### Tuning the minimum optical phonon frequency of LaMg7 (P4/mmm) by biaxial strain in the (001) plane

To find the biaxial strain in the (001) plane giving LaMg7 (P4/mmm) a minimum optical phonon frequency of 83.7 cm⁻¹ (tolerance 1.0 cm⁻¹), a series of SevenNet-l3i5 calculations was run in SevenNet 0.13.0. Permitted settings for the runs: -2, -1, 0, +1 and +2 %.

The search starts at 0 %, with a result of 78.9 cm⁻¹. As the value is too low and one run gives no direction, a second calculation is performed at -1 %, with the result 83.8 cm⁻¹.

The deviation from the target is within the tolerance, which ends the search. Interpolated between the calculated settings, the point at which the value equals 83.7 cm⁻¹ lies at about -0.98 %.